## Finding the biaxial strain in the (0001) plane that gives Ru (hcp) a chosen c-axis Drude plasma energy

At which biaxial strain in the (0001) plane does the c-axis Drude plasma energy of Ru (hcp) reach 9.682 eV, within 0.020 eV? Calculations with PBE in VASP answer this. Results can be obtained at -3, -2, -1 and 0 % only.

At -1 %, the first calculation gives 9.417 eV.

The value is below the target. With one point the direction is unknown. A second run at -3 % gives 9.693 eV. This meets the target of 9.682 eV. The search took two runs.